# Biaxial strain in the (001) plane needed for a chosen density of states near the Fermi level in AlFe2B2 (Cmmm)

The density of states near the Fermi level of AlFe2B2 (Cmmm) should come to 0.517 states/eV per atom, give or take 0.005 states/eV per atom. We vary the biaxial strain in the (001) plane and compute the density of states near the Fermi level with PBEsol in VASP. We can only run the calculations at 0, +0.8, +1.6 and +2.4 %.

We start at 0 %. The result is 0.507 states/eV per atom. The first run used an end setting and gave a value that was too low. Only settings on one side remain. The next is +0.8 %, which gives 0.532 states/eV per atom. The search ends without a match. The target of 0.517 states/eV per atom falls between the results for 0 % and +0.8 %, but both miss the tolerance. 0 % comes closest, at 0.507 states/eV per atom. Linear interpolation gives about +0.32 % for the target.